A crystal with a set change in volume per atom among silver-doped crystals

Search over 17 silver-doped crystals. Target change in volume per atom: 1.375 % within 0.100 %. Each candidate is a separate PBE calculation in the unnamed code.

Known distances to the site's neighbours from earlier calculations, listed by candidate:

| candidate | crystal structure | defect | mean distance to neighbours (Å) |
|---|---|---|---|
| RuSb2 | Pnnm | Ag-doped, cell of 24 atoms | 2.7879 |
| LuNi2B2C | I4/mmm | Ag-doped, cell of 30 atoms | 2.2706 |
| CoNi4Si10 | Immm | Ag-doped, cell of 30 atoms | 2.5369 |
| SrHg | CsCl type | Ag-doped, cell of 32 atoms | 3.4596 |
| Al3CuPt | P3m1 | Ag-doped, +2% biaxial strain in the (0001) plane, cell of 45 atoms | 2.7462 |
| Li3Al2Pd3 | Pmm2 | Ag-doped, cell of 32 atoms | 2.7652 |
| GaCd2CuS4 | I-42m | Ag-doped, cell of 40 atoms | 2.5623 |
| Ni4Si3Ge | R3 | Ag-doped, cell of 32 atoms | 2.7467 |
| Sr2HfRuO6 | C2/m | Ag-doped, cell of 40 atoms | 2.9078 |
| ScAuSn | half-Heusler | Ag-doped, cell of 48 atoms | 2.8228 |
| ZrWMo2Si4 | Pmm2 | Ag-doped, cell of 32 atoms | 2.6038 |
| MgRuSn4 | I4/mcm | Ag-doped, cell of 24 atoms | 2.9919 |
| KZnF3 | cubic perovskite | Ag-doped, cell of 40 atoms | 2.2164 |
| PtIrMo6 | Pm-3 | Ag-doped, cell of 32 atoms | 2.8107 |
| Cd8Au5 | I-43m | Ag-doped, cell of 26 atoms | 3.0867 |
| LiAl | Fd-3m | Ag-doped, cell of 32 atoms | 2.7471 |
| MgMnTe2 | P-4m2 | Ag-doped, cell of 32 atoms | 2.8067 |

Known trend for silver-doped crystals: as distance to the site's neighbours rises, change in volume per atom mostly falls. The choice of candidates follows this. Candidate 1 is Ag-doped KZnF3. The calculated change in volume per atom is 2.930 %. Too high. So the next pick has a larger distance to the site's neighbours. Ag-doped CoNi4Si10, with 2.5369 Å, gives 3.931 %. Unexpected: Ag-doped CoNi4Si10 ends up further from the target. The distance to the site's neighbours is not the whole story. The search continues. Since the value exceeded the target, Ag-doped Cd8Au5 was chosen for its larger distance to the site's neighbours of 3.0867 Å. Its result was 0.089 %. A straight line through the last two results puts the target at a distance to the site's neighbours of about 2.9027 Å. Ag-doped Sr2HfRuO6 comes nearest among those left, at 2.9078 Å. It gives -0.696 %. The rule of thumb fails for Ag-doped Sr2HfRuO6. Other factors besides the distance to the site's neighbours matter. The search continues. Since the value falls short of the target, a crystal with a smaller distance to the site's neighbours is chosen next. This is Ag-doped ZrWMo2Si4, at 2.6038 Å, which gives 0.669 %. The two latest results on a straight line point to a distance to the site's neighbours near 2.4466 Å. Of the remaining crystals, Ag-doped GaCd2CuS4 is closest, with 2.5623 Å. It gives 1.416 %. The target was 1.375 %. This crystal meets it. No further candidates are needed.